Finding a crystal with a set bulk modulus among crystals that contain gallium

In this section I try to find which of 9 crystals that contain gallium has a bulk modulus of 113.9 GPa to within 5.0 GPa, calculating the bulk modulus of one candidate after another with MACE-MPA-0 in MACE 0.3.16. The table below gives the formation energy for each candidate, taken from earlier calculations.

```
candidate	structure	formation energy (eV/atom)
ScGaO3	R32	-2.7941
Al3Ga4BiAs6	I-4m2	-0.3073
Y3ScGaInN6	Cm	-1.1009
GaBi2SbTe6	Cm	-0.0454
Al2Ga3Sb3As2	R3m	-0.2362
Sc4GaN5	I4/m	-1.5371
GaRu	CsCl type	-0.3009
LaGaInCo	Cmmm	-0.3952
AlGa2SbAs2	Pm	-0.2972
```

Among crystals that contain gallium, previous results suggest that when the formation energy is higher, the bulk modulus is mostly lower, so this relation was used to select candidates.

The first calculation was done for GaBi2SbTe6, and the result is 21.1 GPa.

The result is too low, which points to a lower formation energy. The next candidate is therefore Sc4GaN5, with a formation energy of -1.5371 eV/atom, and it gives 195.5 GPa.

Drawing a straight line through the last two results, the target would be reached at a formation energy of about -0.8391 eV/atom, so the nearest remaining candidate, Y3ScGaInN6 (-1.1009 eV/atom), was calculated next and gives 120.5 GPa.

Since the result is too high, I chose a crystal with a higher formation energy next, namely LaGaInCo (-0.3952 eV/atom), and it gives 65.4 GPa.

Over four runs, no crystal with the desired properties turned up. According to the guiding rule and the values computed along the way, the formation energy of the wanted crystal ought to lie between -1.1009 eV/atom and -0.3952 eV/atom, but none of the remaining candidates does. The nearest value we reached was Y3ScGaInN6's, at 120.5 GPa.